**Selection among crystals that contain vanadium of a crystal with a prescribed formation energy**

The following question is considered: which of 11 crystals that contain vanadium has a formation energy of -1.76 eV/atom, within 0.05 eV/atom? The formation energy is obtained with rev-vdW-DF2 in VASP, one candidate after another.

Values of the mean atomic mass, known beforehand for every candidate, are collected in the following table.

```
candidate         mean atomic mass (u)
VWO4 (I-4m2)                      49.8
VSn3SeS7 (P3m1)                   59.2
VSe2 (R3m)                        69.6
V3SnSe8 (P-3m1)                   75.3
VS4 (C2/c)                        35.8
Zr2HfVTe8 (P3m1)                 119.4
VPt3Se7S (P3m1)                  101.8
VPtSe2S2 (P3m1)                   78.0
VPbCO (P3m1)                      71.5
V2Ge2O5 (P-3m1)                   36.3
TiVSe3S (P3m1)                    61.3
```

The selection makes use of the observation, from earlier results for crystals that contain vanadium, that a higher mean atomic mass is mostly accompanied by a higher formation energy.

1. A value of -0.46 eV/atom results for VPt3Se7S, the first candidate.
2. This result is too high, so a crystal with a lower mean atomic mass is taken next: V2Ge2O5, with a mean atomic mass of 36.3 u. It gives -1.73 eV/atom.

With this, the crystal that was sought has been found.